### Finding a crystal with a target electron–phonon coupling constant among crystals that contain carbon

Among 12 crystals that contain carbon, we look for one whose electron–phonon coupling constant comes to 0.223, with a tolerance of 0.020. We compute the electron–phonon coupling constant candidate by candidate, using PBEsol in the unnamed code.

The following table shows the Drude plasma energy of the candidates, which earlier calculations provide.

| candidate | structure | Drude plasma energy (eV) |
|---|---|---|
| YNi2B2C | I4/mmm | 4.58 |
| NbAlC2 | R-3m | 4.88 |
| TaNbC2 | P-3m1 | 4.73 |
| Nb2C | Pnnm | 4.08 |
| HfTiC | Cmmm | 3.73 |
| TaW2CN2 | P-6m2 | 4.75 |
| Ta2NbCN2 | P3m1 | 3.95 |
| Zr3C2 | R-3m | 3.01 |
| HfTaC2 | P-3m1 | 5.00 |
| Nb2GaC | R-3m | 4.89 |
| ZrHfC2 | P-6m2 | 4.06 |
| MoC | WC type | 4.29 |

Earlier results show a trend for crystals that contain carbon. When their Drude plasma energy is higher, their electron–phonon coupling constant is mostly larger as well, so I let this guide the choice. For the first candidate, NbAlC2, we obtain 0.509. To bring the result down, we look for a crystal with a lower Drude plasma energy. ZrHfC2, at 4.06 eV, gives 0.222. This matches 0.223 within the tolerance, so the search ends here after two runs.